Matching a target isotopically pure lattice thermal conductivity at 300 K within crystals that contain oxygen

Using PBEsol in VASP, we compute the isotopically pure lattice thermal conductivity at 300 K of 14 crystals that contain oxygen one by one until a candidate reaches 12.3 W/(m K) within 1.0 W/(m K). Earlier calculations provide the Debye temperature of each candidate, listed in the following table.

| candidate | structure | elastic Debye temperature (K) |
|---|---|---|
| MgZn3O4 | Pm-3m | 573.7 |
| AlInO3 | R3m | 587.6 |
| CaCO3 | R-3c | 501.1 |
| ZrSiO4 | I4_1/amd | 701.1 |
| ZrHfO4 | I4_1/a | 451.3 |
| CsAlC2O6 | R-3 | 426.0 |
| K3IO | Pm-3m | 235.0 |
| Ba2Nb2O7 | C2/m | 234.0 |
| SrSb2O6 | P-31m | 404.0 |
| LiNbO2 | P6_3/mmc | 679.1 |
| CO2 | P4_12_12 | 1085.9 |
| Zr2N2O | I4/mmm | 388.6 |
| GaCuO2 | P6_3/mmc | 473.3 |
| LiSnBO4 | I-4 | 458.1 |

We select candidates using earlier results for crystals that contain oxygen, in which a higher Debye temperature mostly accompanies a higher isotopically pure lattice thermal conductivity at 300 K. For CO2, the first candidate, the calculation gives 46.1 W/(m K). This is too high, so we turn to a crystal with a lower Debye temperature: MgZn3O4, with a Debye temperature of 573.7 K, gives 12.2 W/(m K). The value matches the target of 12.3 W/(m K) within the tolerance, so this crystal ends the search after two runs.